Goal: find the biaxial strain in the (100) plane at which CaZrPd4P4 (C2/m) has a mean nearest-neighbour distance of 2.4447 Å, within 0.0004 Å. We use PET-OMat-S calculations in UPET. Values are available at -1, -0.5, 0, +0.5 and +1 %. Other settings have no entries.

First run: at 0 %, 2.4470 Å. The last value was too high. It is known that stretching a crystal usually moves its atoms apart. The next run therefore uses -0.5 %, and the result is 2.4445 Å. This is close enough to 2.4447 Å. The search is complete. The runs can be interpolated. This puts exactly 2.4447 Å at about -0.460 %.